Here we want to know what biaxial strain in the (001) plane brings the minimum direct gap of ZrHfO4 (Cmmm) to 5.136 eV, within a tolerance of 0.006 eV. Each step is a calculation with HSE06 using VASP. Before these calculations, the crystal structures had been relaxed with PBE. Keep in mind that runs can only be done at the following settings: 0, +0.5, +1 and +1.5 %.

The first calculation, at +1.5 %, gives 5.097 eV. At this point the search has one direction open: the first run used an end setting and its value was too low. So +0.5 % is next, and it gives 5.177 eV. A straight line through the last two runs reaches the target at about +1.01 %. The nearest available setting is +1 %, which gives 5.136 eV. That is within the tolerance, so +1 % is the answer, with 5.136 eV after three runs.